This search finds the biaxial strain in the (110) plane for which ZrGeO4 (I-4m2) reaches a band gap of 3.05 eV, with a tolerance of 0.03 eV. Runs use PBEsol+D3(BJ)-ATM in the unnamed code. Permitted settings for the runs are 0, +1.5, +3 and +4.5 %. Intermediate values are not available.

The first run, at 0 %, gives 3.15 eV. The first run already used a setting at the end of the range, and its value came out too high. That leaves only the settings on one side of it, so the next run uses +3 %. It gives 2.88 eV. The last two runs, joined by a straight line, meet the target at roughly +1.1 %. The next run is at +1.5 %: 3.05 eV. With this result inside the tolerance, the search ends. It took three runs.